## Identifying a crystal with a given band gap among crystals that contain indium

Which of 9 crystals that contain indium has a band gap of 0.87 eV, within 0.06 eV? The band gap is calculated for one candidate at a time with G0W0@PBE in VASP 6.6.1. The crystal structures had been relaxed with PBEsol before these calculations.

As a guide, the known values of the mean atomic mass are listed below for each candidate.

```
candidate	structure	mean atomic mass (u)
LiInSe2	R-3m	69.93
Li4VInO6	Cm	24.13
SrIn2P2	P6_3/mmc	75.84
AlIn2N3	Immm	49.77
Ga2InAsP2	Imm2	65.19
Al5InAs6	P3m1	58.27
GaInN2	Pmn2_1	53.14
Y2AlInN4	P3m1	46.96
Sc2GaInS6	Cm	46.68
```

Earlier results for crystals that contain indium show that those with a higher mean atomic mass mostly have a smaller band gap. This tendency guides the choice among the candidates.

We start with Li4VInO6, which gives 5.11 eV.

The result lies above the target. Moving to a higher mean atomic mass, we calculate SrIn2P2 (mean atomic mass 75.84 u) and find 0.87 eV.

No further crystals need to be examined, since this one meets the target within the tolerance.